Among 10 crystals of three elements, I wanted one with a density of 2.031 g/cm³, to within 0.300 g/cm³. The density was calculated with PBE in VASP 6.6.1 for one candidate at a time.

The table below lists the mean atomic mass of each candidate, which was already known.

| candidate | structure | mean atomic mass (u) |
|---|---|---|
| Si4PbC5 | R3m | 37.96 |
| In2BAs3 | P3m1 | 77.54 |
| Sc2GaN3 | P3m1 | 33.61 |
| Na2LiS3 | Amm2 | 24.85 |
| KFe2As2 | I4/mmm | 60.13 |
| Pd5SiPb | R3m | 109.63 |
| Fe2NiPt | P4/mmm | 91.37 |
| GaInP2 | P-4m2 | 61.62 |
| LaScO3 | P6_3/mmc | 46.37 |
| K2SnBr6 | P4/mnc | 75.15 |

I chose the next candidate using a trend from earlier results for crystals of three elements: where the mean atomic mass is higher, the density is mostly higher as well.

The first candidate is Si4PbC5, and its density comes out as 5.272 g/cm³. Above the target, so I went to a lower mean atomic mass. Na2LiS3 (24.85 u) gives 1.954 g/cm³. This crystal fits the target within the tolerance, and I stopped the search after two runs.